The goal is a band gap of 2.23 eV, within 0.09 eV, among 13 crystals of space group I-4. The candidates are calculated one by one with r2SCAN in the unnamed code. The table below collects the volume per atom for every candidate, taken from earlier calculations.

| candidate | volume per atom (Å³) |
|---|---|
| Al4GaSb5 | 29.35 |
| Al4GaAs5 | 22.86 |
| In5AsP4 | 26.28 |
| LiGaSiSe4 | 24.86 |
| InTlTeS4 | 27.35 |
| AlGaCu2S4 | 18.47 |
| AlGaTe5 | 33.02 |
| SrCaTiPbO6 | 12.86 |
| Al4GaN5 | 10.61 |
| ZnCu2PbSe4 | 23.92 |
| Al4GaP5 | 20.50 |
| InCu2BS4 | 17.46 |
| AgGeBO4 | 11.93 |

Earlier results for crystals of space group I-4 show that those with a larger volume per atom mostly have a smaller band gap, and this guides which candidate to try next.

For Al4GaSb5, the first candidate, the calculation yields 1.40 eV.

Because the result is too low, we choose ZnCu2PbSe4 next, whose volume per atom of 23.92 Å³ is smaller. Its value is 0.00 eV.

The value for ZnCu2PbSe4 moved against the expected direction, so the volume per atom is not all that counts here. We proceed with the remaining candidates. Because the result is too low, we choose Al4GaN5 next, whose volume per atom of 10.61 Å³ is smaller. Its value is 3.96 eV.

Drawing a straight line through the two latest results suggests a volume per atom of roughly 16.42 Å³. The closest remaining crystal is InCu2BS4, at 17.46 Å³, which yields 1.56 eV.

Below target. A candidate with a smaller volume per atom is taken: SrCaTiPbO6, volume per atom = 12.86 Å³, giving 2.29 eV.

This crystal therefore fulfils the search, which ends after five runs.